Among 12 crystals of space group R3m, one with a minimum direct gap of 0.757 eV, within 0.080 eV, is sought. Candidates are calculated one at a time with HSE06 in VASP. Geometries come from a prior relaxation with PBEsol. Known mean atomic mass of the candidates:

| candidate | mean atomic mass (u) |
|---|---|
| ZrGe2N4 | 41.79 |
| YInSeS | 78.69 |
| MgPb4TeSe4 | 129.66 |
| Ge2TeSe | 87.96 |
| Cd3Hg2SeS4 | 94.56 |
| AlBN2 | 16.45 |
| AlGa3P4 | 45.01 |
| Cd2TeS | 96.12 |
| Si3Ge7 | 59.27 |
| AlBP2 | 24.93 |
| ZnGaTlO4 | 57.64 |
| AlInP2 | 50.94 |

Earlier results for crystals of space group R3m show that a higher mean atomic mass mostly goes with a smaller minimum direct gap. This guides the choice among the candidates.

1. Si3Ge7 comes first and gives 1.107 eV.
2. Since the value is too high, the search moves to a higher mean atomic mass: YInSeS (78.69 u), giving 2.435 eV.
3. YInSeS moved the result away from the target, so the mean atomic mass is not the only factor. The search continues. To bring the value down, MgPb4TeSe4 with a higher mean atomic mass (129.66 u) is calculated next: 0.734 eV.

The value falls inside the tolerance, so the search stops with this crystal.